Problem: which of 12 crystals of space group P3m1 that contain selenium has a density of 4.999 g/cm³ within 0.100 g/cm³? The density is calculated one candidate at a time with PET-MAD-S 1.6+D3(BJ) in UPET.

The mean atomic mass of each candidate is already known and is listed below.

```
candidate	mean atomic mass (u)
Ga2In2Se3S	79.76
Mo2TeSe2S	84.92
NaBiSe2	97.48
Sn4SeS7	64.85
Al4TeSe2S	53.19
W4Te3Se5	126.08
In8Te3Se3S2	100.15
Mg3Se2S	43.82
W2Mo2Se3S5	79.73
Mo4Se5S3	72.90
Hf5Se4S6	93.38
Zn4TeSeS2	66.53
```

Among crystals of space group P3m1 that contain selenium, a higher mean atomic mass has in earlier results mostly gone with a higher density. The choice of candidates follows this rule.

1. W4Te3Se5 is calculated first. Its density is 9.361 g/cm³.
2. The value is above the target, which calls for a lower mean atomic mass. Zn4TeSeS2, at 66.53 u, gives 4.990 g/cm³.

This crystal is the one sought, and the search ends after two runs.